# Matching a required density of states near the Fermi level among crystals that contain oxygen

Which of 8 crystals that contain oxygen has a density of states near the Fermi level of 0.95 states/eV per atom, within 0.02 states/eV per atom? The density of states near the Fermi level is calculated with BLYP in Quantum ESPRESSO for one candidate at a time. The geometries come from an earlier relaxation with r2SCAN.

The following table gives the known mean atomic mass of every candidate.

```
candidate           mean atomic mass (u)
WMoO6 (P4/mmm)                        47
BaAl2SnO6 (P4/mmm)                    41
ReMoO6 (P4/mmm)                       47
VO (P-62m)                            33
ZrO (P-62m)                           54
HfO (P-62m)                           97
FeRuBi2O6 (Cm)                        67
BaNbAl2O6 (I-42m)                     38
```

For crystals that contain oxygen, previous results indicate that the density of states near the Fermi level is mostly lower where the mean atomic mass is higher. The search uses this to select candidates.

The search starts with BaNbAl2O6, which gives 0.59 states/eV per atom.

This is too low, so a crystal with a lower mean atomic mass comes next: VO, with a mean atomic mass of 33 u. It gives 0.96 states/eV per atom.

This crystal meets the target, and the search ends after two runs.